To find a crystal with a minimum direct gap of 0.49 eV, within 0.07 eV, among 13 films with (010) faces, the candidates are calculated successively with PBEsol in the unnamed code.

The candidates, together with their mean nearest-neighbour distances from earlier calculations, are listed below.

```
candidate          crystal structure    film  mean nearest-neighbour distance (Å)
AlGaIn4As6(010)                   Cm  18.9 Å                               2.5164
Y2ScInN4(010)                   C2/m   6.7 Å                               2.1362
VTlO3(010)                      Pbcm   5.5 Å                               1.8506
SiGeO4(010)                     Cmmm  15.3 Å                               1.8010
Pb3Se2S(010)                    Immm  12.1 Å                               2.8251
Si3GeC(010)                       Cm   3.5 Å                               1.9640
Sc3AlN4(010)                    C2/m   4.6 Å                               2.0112
SrS3(010)                       Aea2  16.1 Å                               2.3007
Al3AsP2(010)                    Imm2  11.7 Å                               2.3602
ZnBe2CdTe3Se(010)                 Cm  10.3 Å                               2.3792
Sc2TeS2(010)                    Immm   7.6 Å                               2.5576
Sc2GeTe3Se(010)                 Imm2   8.7 Å                               2.6917
Nb2O5(010)                      Pmmn  19.3 Å                               1.8613
```

In earlier results for films with (010) faces, the mean nearest-neighbour distance and the minimum direct gap mostly move in opposite directions, those with a larger mean nearest-neighbour distance having a smaller minimum direct gap. This serves as a guide to the choice. SrS3(010) is calculated first and gives 1.15 eV. To lower the result, the search moves to a larger mean nearest-neighbour distance, selecting AlGaIn4As6(010) (2.5164 Å). The value obtained is 0.52 eV. This crystal thus satisfies the criterion, and the search ends here.